### Screening of crystals that contain zirconium for a specified formation energy

The question is which of 13 crystals that contain zirconium has a formation energy of -1.069 eV/atom, within 0.100 eV/atom. The formation energy is calculated with r2SCAN in the unnamed plane-wave code, one candidate at a time.

The candidates and their volume per atom, as known from earlier calculations, are set out below.

```
candidate	volume per atom (Å³)
Zr3TiN4 (Pm-3m)	11.52
ZrGeO4 (I4_1/amd)	11.78
MgZrAl2O6 (P4/mmm)	9.49
ZrWMo2Si4 (Pmm2)	15.68
Zr5HfAl2N2 (Amm2)	17.36
ZrHfN2 (Pmmn)	11.84
ZrHfC2 (P-6m2)	12.74
ZrHf2AlN (Cmc2_1)	16.92
Zr4HfO10 (I4/m)	10.94
ZrHfSiGeO8 (I-4)	10.10
Zr2W2C3 (R3m)	12.69
Zr6TeSe5 (P-62m)	20.69
ZrHf3In6Au6 (I-42m)	19.84
```

In earlier results for crystals that contain zirconium, the volume per atom and the formation energy mostly rise together, and this relation guided which candidate came next.

The search begins with ZrGeO4, which gives -2.783 eV/atom. Since the value falls short of the target, the next candidate is Zr5HfAl2N2, whose volume per atom is larger at 17.36 Å³. Its result is -1.095 eV/atom. Its result meets the target of -1.069 eV/atom within the tolerance, which identifies it as the crystal sought.